At which biaxial strain in the (0001) plane does MgZnCd2O4 (P3m1) have a density of 5.72 g/cm³? A deviation of up to 0.02 g/cm³ is accepted. The search uses MACE-MPA-0+D3(BJ) calculations run in MACE. Only the settings -4.5, -3, -1.5 and 0 % are available for runs.

At −4.5 %, the first run gives 5.84 g/cm³. The last result was too high. It follows from physics that stretching a crystal usually lowers its density. The search accordingly proceeds to −3 %. The run gives 5.73 g/cm³. The tolerance is met. The search concludes with two runs in total.